This search varies the strain along [0001] under uniaxial stress for GaAlAs2 (R3m). The target is a volume per atom of 22.742 Å³, give or take 0.010 Å³. The calculations use GFN1-xTB in tblite 0.8.0. The runs are limited to -2.25, -1.5, -0.75 and 0 %.

At 0 %, the first run yields 22.820 Å³.

The current value is too high. The next setting follows from physics, because stretching a crystal usually gives it more volume. We choose -1.5 %. It yields 22.652 Å³.

A straight line through the last two runs reaches the target at about -0.70 %. The nearest available setting is -0.75 %. It gives 22.738 Å³.

The tolerance is met, so the search ends. It took three runs in total.